Candidates: 11 crystals that contain zirconium. The band gap of each is calculated in turn with PBE in CP2K 2026.2 until one reaches 1.026 eV within 0.100 eV. Known mean nearest-neighbour distances of the candidates, from earlier calculations, are as follows.

```
candidate	structure	mean nearest-neighbour distance (Å)
ZrHfSiGe	Pmm2	2.74
Zr4AlCd	P-6m2	2.85
ZrHf2TiO8	I-4	1.98
ZrHf2Pb3O9	Amm2	2.12
ZrHfCu2	Pmma	2.65
ZrHf2TiN4	I-4m2	2.23
Sr2ZrPbO6	P4/mmm	2.28
Ba2ZrSnO6	Fm-3m	2.29
Zr2TiPb3O9	Cm	2.09
Zr3HfSe8	C2/m	2.70
ZrPbSeO2	P4/mmm	2.41
```

Within crystals that contain zirconium, earlier results link a larger mean nearest-neighbour distance to a smaller band gap in most cases. The selection relies on this. Starting with ZrHf2TiO8, the calculated band gap is 3.329 eV. The last value is too high. Moving to a larger mean nearest-neighbour distance, the next candidate is ZrPbSeO2, with 2.41 Å. It gives 1.014 eV. The target of 1.026 eV is met by this crystal, and the search stops here.